On the share of As replaced by P required for a specified lattice parameter c in Al2SbAs (R3m)

The aim is to determine the share of As replaced by P at which the lattice parameter c of Al2SbAs (R3m) reaches 7.1577 Å to within 0.0060 Å. The question is addressed through calculations with r2SCAN in the unnamed plane-wave code. Runs were possible at 0, 33.3, 66.7 and 100 % only, and the discussion below is confined to these settings.

Beginning at 0 %, the first run returns 7.2758 Å. An extreme setting was chosen for the first run, and the result exceeds the target. Consequently the search is confined to one side of the range. The next run, at 66.7 %, returns 7.1977 Å. Although the change went the right way, it fell short of the target, so the setting is advanced to 100 %. The result there is 7.1604 Å. With this result, the target of 7.1577 Å is met within the tolerance, and the search concludes after three runs.